## Finding the pressure that gives NaCNO (R3m) a chosen elastic constant C12

Our question: at what pressure does the elastic constant C12 of NaCNO (R3m) reach 45.8 GPa, within 2.0 GPa? We answer it with PBEsol calculations in Quantum ESPRESSO 7.5. Keep in mind that we cannot pick any setting we like. Runs exist for 0, 2.5, 5 and 7.5 GPa and nothing else.

We start at 0 GPa. The result is 13.1 GPa. We started at the extreme setting. The value was too low. So we can only move in one direction, and 5 GPa comes next. It gives 35.1 GPa. A linear estimate from the last two runs puts the target near 7.4 GPa. We take the closest setting we have, 7.5 GPa. The result is 46.6 GPa. This is close enough to the target of 45.8 GPa. We stop here.